## Finding the strain along [110] under uniaxial stress that gives ZnO (zinc blende) a chosen volume per atom

The aim is to find the strain along [110] under uniaxial stress at which ZnO (zinc blende) has a volume per atom of 12.078 Å³, within 0.005 Å³. The runs use PBE+D3(BJ) in VASP. Runs can be made at -1.2, 0, +1.2 and +2.4 % only.

The first run, at +1.2 %, gives 12.155 Å³. So far the value was too high. The search moved to 0 % because stretching a crystal usually gives it more volume. This run gave 12.120 Å³. By a linear estimate, the target lies at about -1.4 %. The run is made at -1.2 %, the nearest possible setting. It yields 12.079 Å³. The result lies within the tolerance. No further runs were needed.

Each run described above is listed below. The rows follow the order of the runs.

| strain (%) | volume per atom (Å³) |
|---|---|
| 1.2 | 12.155 |
| 0 | 12.120 |
| -1.2 | 12.079 |